Target: a formation energy of −3.0583 eV/atom, within 0.1000 eV/atom, among 14 crystals that contain strontium. Candidates are calculated sequentially with PBEsol in VASP. The volume per atom of each candidate is known from earlier calculations and is listed below.

| candidate | structure | volume per atom (Å³) |
|---|---|---|
| SrLa2TiO6 | R32 | 16.936 |
| SrO | P4/nmm | 16.550 |
| SrHfTiPbO6 | I-4 | 12.727 |
| SrPbO2 | Pma2 | 17.379 |
| Sr2SeSO6 | Pm | 14.509 |
| SrTiPb2O6 | P4mm | 14.015 |
| SrPtSb | P-6m2 | 26.171 |
| BaSrLi2P2 | Imm2 | 23.172 |
| Sr4InAuN2 | Amm2 | 24.140 |
| BaSrNbAlO6 | F-43m | 12.117 |
| Sr2TiTaO6 | I4/m | 12.413 |
| SrScSi4 | I-4m2 | 19.611 |
| SrCaGe | Pnma | 29.673 |
| SrCaTa2O6 | I-42m | 12.623 |

The search draws on a trend seen in earlier results for crystals that contain strontium, where a larger volume per atom mostly comes with a higher formation energy.

We begin with SrPbO2, which gives −1.9748 eV/atom.

As the value exceeds the target, a crystal with a smaller volume per atom is chosen next. This is BaSrNbAlO6, at 12.117 Å³, and the result is −3.1205 eV/atom.

This crystal meets the target of −3.0583 eV/atom, which concludes the search after two runs.